**The biaxial strain in the (001) plane at which VPO4 (Cmcm) reaches a chosen band gap**

We look for the biaxial strain in the (001) plane that brings the band gap of VPO4 (Cmcm) to 0.51 eV, allowing a deviation of 0.01 eV. Each run uses r2SCAN in GPAW. The available settings are -2.25, -1.5, -0.75 and 0 %, and no other values can be run.

At 0 %, the first calculation gives 0.61 eV.

Next comes -1.5 %, which gives 0.54 eV. It is chosen because the first run, made at the extreme setting, gave a value that was too high, so only settings on the opposite side are left to try.

From a straight line through the two latest points, the target should be near -2.14 %. At -2.25 %, the nearest possible setting, we get 0.51 eV.

The search is therefore complete after three runs, with the result within the tolerance.

The runs described so far are summarised in the following table, in the order they were made.

```
strain (%)  band gap (eV)
0                    0.61
-1.5                 0.54
-2.25                0.51
```